A volume per atom of 23.193 Å³, within 0.800 Å³, was sought among 13 crystals of space group P3m1 by calculating one candidate at a time with MACE-MPA-0 in MACE 0.3.16. Each candidate's mean atomic mass, known beforehand, is shown below.

| candidate | mean atomic mass (u) |
|---|---|
| YScO3 | 36.37 |
| V2Ni6Si3Ge | 50.91 |
| GaAlN2 | 31.18 |
| ScAl2InN4 | 33.72 |
| W3Mo5N8 | 71.46 |
| Mg2Cd4Se3S3 | 69.28 |
| CdPbSeS | 107.66 |
| Hf3V3C4 | 73.63 |
| Ni2Ru5Si2Ge2 | 74.92 |
| Al2GaSbP2 | 51.23 |
| Mn2BeSeS2 | 43.66 |
| GaIn3Sb2As2 | 100.94 |
| Mg2Zn4SeS5 | 45.78 |

The selection was guided by earlier results for crystals of space group P3m1, in which a higher mean atomic mass is mostly accompanied by a larger volume per atom.

A value of 12.668 Å³ was obtained for the first candidate, YScO3. A crystal with a higher mean atomic mass was needed after this low value, and Mg2Cd4Se3S3, at 69.28 u, was calculated, giving 27.235 Å³. A straight line through the last two results places the target at a mean atomic mass of about 60.15 u. Of the remaining candidates, Al2GaSbP2 comes nearest (51.23 u), and it gave 23.408 Å³. The result matches the target of 23.193 Å³, and the search among the crystals was ended.